A density of 5.073 g/cm³, within 0.009 g/cm³, is targeted for ZrTiO4 (Cmmm) by varying the biaxial strain in the (100) plane. All runs were made in GPAW 26.7.0 with PBEsol. Apart from -2.4, -1.6, -0.8 and 0 %, no settings are accessible to the runs.

A first calculation was made at -0.8 %, giving 4.943 g/cm³. The value so far is too low. Since stretching a crystal usually lowers its density, the next run uses -2.4 %, which gives 5.068 g/cm³. This falls within the tolerance, so the search is complete after two runs.